# Which of the films with (100) faces has the wanted electron affinity

There are 12 films with (100) faces to choose from. We want one whose electron affinity is 0.56 eV, to within 0.10 eV. The electron affinity is calculated for each candidate in turn, with SIESTA at the PBE level. The band gap of every candidate is already known from earlier calculations. Here they are.

| candidate | crystal structure | film | band gap (eV) |
|---|---|---|---|
| Al4N3F3(100) | C2 | 16.4 Å | 1.6 |
| HfSnO4(100) | C2/m | 10.5 Å | 1.3 |
| KLaPdO3(100) | C2/m | 6.5 Å | 0.4 |
| Si2CN4(100) | Aea2 | 5.5 Å | 3.5 |
| HfO2(100) | P4_2/nmc | 9.0 Å | 3.2 |
| MgZn3Cd2O6(100) | C2 | 15.2 Å | 1.0 |
| Cd4HgTe5(100) | Imm2 | 4.7 Å | 2.0 |
| LiBeAs(100) | P4/nmm | 5.6 Å | 0.5 |
| InAlN2(100) | Pna2_1 | 8.6 Å | 1.0 |
| ScGaO3(100) | C2/m | 19.0 Å | 3.3 |
| BaHCl(100) | P4/nmm | 8.8 Å | 4.2 |
| Na5Br4Cl(100) | I4/mmm | 6.3 Å | 3.4 |

Earlier results for films with (100) faces show a trend. Those with a larger band gap mostly have a smaller electron affinity. We use this to guide the choice.

We start with InAlN2(100). The result is 4.27 eV. The result is above the target. The next candidate should have a larger band gap. We take BaHCl(100), whose band gap is 4.2 eV, and get 0.57 eV. This crystal meets the target of 0.56 eV within the tolerance. We stop here, after two runs.